**The minimum direct gap across crystals of space group Pnma: finding a match to a target**

Using HSE06 in VASP, we calculate the minimum direct gap of 13 crystals of space group Pnma one at a time until one comes to 3.956 eV, within 0.200 eV.

The candidates and their known mean atomic masses are as follows.

```
candidate  mean atomic mass (u)
CsPbI3                   144.16
SrZnO2                    46.25
TiO2                      26.62
SrSnO3                    50.87
ZnGeO3                    37.20
LaLuSe3                  110.16
LaLuO3                    72.38
LaLuS3                    82.01
Li2O                       9.96
TlPbBr3                  130.26
AgSbS                     87.23
GaHO2                     25.68
Sr3SiO                    61.39
```

The choice is guided by what earlier results show for crystals of space group Pnma, namely that a higher mean atomic mass mostly comes with a smaller minimum direct gap.

1. For the first candidate, CsPbI3, the calculation gives 3.309 eV.
2. To bring the value up, we pick TlPbBr3, whose mean atomic mass of 130.26 u is lower. This yields 3.698 eV.
3. A straight line through the last two results puts the target at a mean atomic mass of about 121.04 u. Of the candidates left, LaLuSe3 comes nearest (110.16 u), and it gives 2.935 eV.
4. This is a step in the wrong direction: LaLuSe3 departs from the target despite the rule of thumb. So the mean atomic mass does not decide everything, and we carry on. To bring the value up, we pick AgSbS, whose mean atomic mass of 87.23 u is lower. This yields 0.946 eV.
5. The result for AgSbS runs against the guide and away from the target, which shows that the mean atomic mass alone does not settle the matter. The search continues. To bring the value up, we pick GaHO2, whose mean atomic mass of 25.68 u is lower. This yields 5.492 eV.
6. Fitting a straight line to the last two results gives a mean atomic mass of about 46.48 u for the target. The best match left is SrZnO2, with 46.25 u, and it gives 3.844 eV.

This is the crystal we were looking for, and the search ends here.